# Finding the share of Rb replaced by K that gives CsRb3I2Br2 (I4/mmm) a target lattice parameter a

Calculations with PBE in GPAW are used to find at which share of Rb replaced by K the lattice parameter a of CsRb3I2Br2 (I4/mmm) comes to 7.423 Å, within 0.008 Å. Runs are possible only at 0, 33.3, 66.7 and 100 %.

We start at 66.7 %. The result is 7.306 Å. The result falls short of the target. With one point the direction is unknown, so we try 33.3 %, which gives 7.388 Å. The step helped but was not enough. A run further on, at 0 %, gives 7.427 Å. This is within the tolerance, so the search ends. The exact target of 7.423 Å lies at about 3.4 %, by interpolation between runs.